Finding the pressure that gives Mg2TiGeO6 (R3) a target lattice parameter c

I searched for the pressure that gives Mg2TiGeO6 (R3) a lattice parameter c of 13.327 Å, accepting a deviation of 0.030 Å. All runs used r2SCAN with VASP. No settings other than 0, 5, 10, 15 and 20 GPa can be used for the runs.

At 5 GPa, the calculation gives 13.600 Å. Because pressure usually shortens the lattice parameters, and the current value is too high, the appropriate next step is 10 GPa. The run there gives 13.462 Å. Drawing a straight line through the two most recent points puts the target near 14.9 GPa, so the next run is at 15 GPa, the closest setting available, and it yields 13.336 Å. This meets the target within the tolerance. The search is complete after three runs.